**Biaxial strain in the (11-20) plane needed to reach a target mean nearest-neighbour distance in SiO2 (P6_222)**

For SiO2 (P6_222), the question is which biaxial strain in the (11-20) plane gives a mean nearest-neighbour distance of 1.6060 Å, within 0.0008 Å. Calculations with BKS, run in LAMMPS, are used to answer it. The runs were limited to 0, +1, +2 and +3 %, and any answer has to be chosen from among these settings.

The first run, at +3 %, gives 1.6117 Å. The value so far is too high. Since stretching a crystal usually moves its atoms apart, the next setting to try is +1 %, which gives 1.6034 Å. A straight line through the last two runs reaches the target at about +1.6 %. The nearest available setting is +2 %, which gives 1.6074 Å. The target of 1.6060 Å lies between the results for +1 % and +2 %, which are neighbouring settings, but neither result is within the tolerance. The closer of the two is +2 %, at 1.6074 Å. A straight line between the two results reaches the target at about +1.7 %.

All runs discussed so far are collected in the following table, in the order they were made.

```
strain (%)  mean nearest-neighbour distance (Å)
3                                        1.6117
1                                        1.6034
2                                        1.6074
```